The task: find the share of Sr replaced by Ca at which SrMg2 (P6_3/mmc) has a volume per atom of 30.4 Å³, give or take 0.2 Å³. Each trial is a PET-MAD-S 1.6 calculation run in UPET. For this exercise, a calculation can be done at 0, 25, 50, 75 and 100 %, but not in between or beyond these values.

The first run, at 75 %, gives 29.5 Å³. Since the result is too low and one point says nothing about the trend, we also try 100 %. This gives 28.7 Å³.

A straight line through the last two runs reaches the target at about 47 %. The nearest available setting is 50 %, and it gives 30.4 Å³. That meets the target: at 50 %, the value is 30.4 Å³, which is close enough to 30.4 Å³. The search took three runs.